**Choice of the pressure for a given mean nearest-neighbour distance of Ta2C (CdI2 type)**

This section finds the pressure that gives Ta2C (CdI2 type) a mean nearest-neighbour distance of 2.188 Å. The tolerance is 0.001 Å. PET-OMat-S calculations in UPET are used. Runs are possible only at 0, 2.5, 5 and 7.5 GPa.

The search begins at 0 GPa, which gives 2.194 Å.

The current result is too high. It is known that pressure usually brings the atoms closer together. This points to 2.5 GPa, which gives 2.188 Å. The result meets the target of 2.188 Å within the tolerance. The search ends after two runs.